Goal: find the biaxial strain in the (001) plane that gives Ge (diamond) an in-plane stress of -0.904 GPa, to within 0.200 GPa. Each run is a PW91 calculation in GPAW. The search is limited to -1.5, -0.75, +0.75 and +1.5 %. Runs at other settings are not possible.

A first calculation at -1.5 % returns -1.850 GPa. Because more stretching needs more tensile stress, a result that is too low calls for a move toward +0.75 %. That run gives 0.820 GPa. A straight line through the last two points gives about -0.70 %. The nearest available setting is -0.75 %. It yields -0.897 GPa. The value is close enough. The search ends after three runs.